Tuning BN (wurtzite) to a wanted surface energy by varying the thickness of a film with (11-20) faces

The question is at which thickness of a film with (11-20) faces the surface energy of BN (wurtzite) reaches 2.263 J/m², within 0.004 J/m². I answered it with PET-OMat-S calculations in UPET 0.3.1. The settings available are 3.8, 6.4, 8.9 and 11.5 Å. No other values can be run.

A first calculation at 8.9 Å comes out at 2.273 J/m². Too high, but a single run doesn't show the trend. A second run at 3.8 Å gives 2.525 J/m². The change went the wrong way, so the next setting is 11.5 Å, on the other side, giving 2.264 J/m². That meets the target within the tolerance, and the search ends here.